I looked for the pressure that brings the density of LaYO3 (P3m1) to 6.41 g/cm³, within 0.02 g/cm³, using PET-MAD-S 1.6 in UPET 0.3.1. For reference, the setup only allows runs at 0, 1.5, 3 and 6 GPa.

First run: 0 GPa, giving 6.11 g/cm³. The value so far is too low. Since pressure raises the density, the next setting to try is 1.5 GPa, which gave 6.19 g/cm³.

Drawing a straight line through the last two results puts the target at roughly 5.6 GPa. The closest available setting, 6 GPa, gives 6.42 g/cm³. This one is inside the tolerance, which ends the search.